This section describes a search among 11 crystals of three elements for a formation energy of -1.557 eV/atom, with a tolerance of 0.060 eV/atom. Calculations are performed with PBE in VASP 6.6.1, one candidate at a time.

The following table lists the mean nearest-neighbour distance of every candidate, as known from earlier calculations.

| candidate | structure | mean nearest-neighbour distance (Å) |
|---|---|---|
| Gd3SnC | Pm-3m | 2.68 |
| Pd4SiGe3 | Pm | 2.50 |
| Ti4CN3 | Pm-3m | 2.13 |
| GeSnSe2 | P4/mmm | 2.94 |
| Cs2Ba3Sr3 | R3m | 4.41 |
| RbNa2S3 | Amm2 | 2.58 |
| LiBiS3 | R-3c | 2.46 |
| Mg3Cd3P4 | P-42m | 2.63 |
| CaGa2P2 | R-3m | 2.55 |
| NbCu3S4 | P-43m | 2.34 |
| RbTlF4 | P4/mbm | 2.35 |

Among crystals of three elements, earlier results show that the formation energy is mostly higher where the mean nearest-neighbour distance is larger. The candidates are chosen with this in mind.

The first candidate is LiBiS3, for which a formation energy of -0.145 eV/atom is obtained.

The last result exceeds the target. A candidate with a smaller mean nearest-neighbour distance is therefore calculated: Ti4CN3 (2.13 Å), which yields -1.553 eV/atom.

This crystal is therefore accepted as the one looked for, and the search is concluded.